**Search over pressure for the target lattice parameter a of HfTa2SiC2 (P-3m1)**

This memo records a search for the pressure at which HfTa2SiC2 (P-3m1) has a lattice parameter a of 3.1058 Å, within 0.0050 Å, using PBEsol in Quantum ESPRESSO 7.5. Calculations can be carried out for 0, 2.5, 5 and 10 GPa only, and at no other setting.

A first calculation at 0 GPa returns 3.1448 Å. Pressure usually shortens the lattice parameters. With the value too high, this points to 2.5 GPa as the next setting. Result: 3.1319 Å. The result moved toward the target but did not reach it, so the search continues to 10 GPa, which gives 3.0962 Å. With the target between the results at 2.5 GPa and 10 GPa, the intermediate setting 5 GPa is run next and gives 3.1195 Å. The results for the adjacent settings 5 GPa and 10 GPa enclose 3.1058 Å, yet each lies outside the tolerance. The closest result belongs to 10 GPa and amounts to 3.0962 Å. Joining the two results by a straight line gives an estimate of about 7.9 GPa for the target.